Here we search among 14 crystals of space group R-3m for a crystal with a mean nearest-neighbour distance of 2.34 Å, give or take 0.04 Å. Each candidate is calculated separately with LDA in SIESTA 5.4.2. Before calculating anything, we collect the known mean atomic mass of every candidate in a table.

```json
[
  {"candidate": "BaZrN2", "mean atomic mass (u)": 64.1},
  {"candidate": "GaGeTe", "mean atomic mass (u)": 90.0},
  {"candidate": "NaBiS2", "mean atomic mass (u)": 74.0},
  {"candidate": "Ca3P2O8", "mean atomic mass (u)": 23.9},
  {"candidate": "Sc2Bi2Te3", "mean atomic mass (u)": 127.2},
  {"candidate": "InAuO2", "mean atomic mass (u)": 85.9},
  {"candidate": "Sc3Zn2InO8", "mean atomic mass (u)": 36.3},
  {"candidate": "AlInP2", "mean atomic mass (u)": 50.9},
  {"candidate": "MgZnSe2", "mean atomic mass (u)": 61.9},
  {"candidate": "NaInSe2", "mean atomic mass (u)": 73.9},
  {"candidate": "MgZnTe2", "mean atomic mass (u)": 86.2},
  {"candidate": "MgZnS2", "mean atomic mass (u)": 38.5},
  {"candidate": "MgSn", "mean atomic mass (u)": 71.5},
  {"candidate": "CoO", "mean atomic mass (u)": 37.5}
]
```

For crystals of space group R-3m, earlier results suggest that a higher mean atomic mass usually goes together with a larger mean nearest-neighbour distance. This gives us a useful hint about which candidate to try next.

1. The first candidate is MgSn, and the calculation gives a mean nearest-neighbour distance of 3.03 Å.
2. To bring the value down toward the target, we pick a crystal with a lower mean atomic mass, namely Ca3P2O8 with 23.9 u. It yields 1.71 Å.
3. Estimate by straight line: mean atomic mass ≈ 46.6 u. Next AlInP2 (50.9 u): 2.57 Å.
4. From a linear estimate based on the last two results, the target lies at a mean atomic mass of about 43.7 u. Among those left, MgZnS2 is nearest (38.5 u) and gives 2.23 Å.

This is where the search finishes, and it finishes without finding the crystal we wanted. From what we have learned so far, and following the rule behind the search, its mean atomic mass ought to fall between 38.5 u and 50.9 u. None of the remaining candidates has a mean atomic mass in that interval, so no further runs are needed. For reference, the best result came from MgZnS2, at 2.23 Å.